I look among 8 crystals that contain silicon for one with a band gap of 0.63 eV, to within 0.06 eV. Each candidate is calculated in turn with LDA+U in VASP. The geometries come from an earlier relaxation with r2SCAN. For all candidates the mean atomic mass is known beforehand, as listed here:

| candidate | mean atomic mass (u) |
|---|---|
| Zr2HfSiO8 (C2/m) | 43.08 |
| Cu2SiSe3 (Cc) | 65.35 |
| HfSiSn2O8 (C2/m) | 47.67 |
| Li2ZnSiS4 (Pmn2_1) | 29.45 |
| ZnAg2SiS4 (Pmn2_1) | 54.68 |
| Mg2SiGeO6 (C2/m) | 24.53 |
| ZnAu2SiS4 (Pmn2_1) | 76.96 |
| ZnCu2SiS4 (Pmn2_1) | 43.60 |

My choice follows earlier results for crystals that contain silicon, in which a higher mean atomic mass mostly came with a smaller band gap.

I begin with Zr2HfSiO8 and get 2.40 eV.

The result is too high. Next is Cu2SiSe3, with a mean atomic mass of 65.35 u, which is higher. It gives 0.59 eV.

This is the crystal I was looking for, and the search ends after two runs.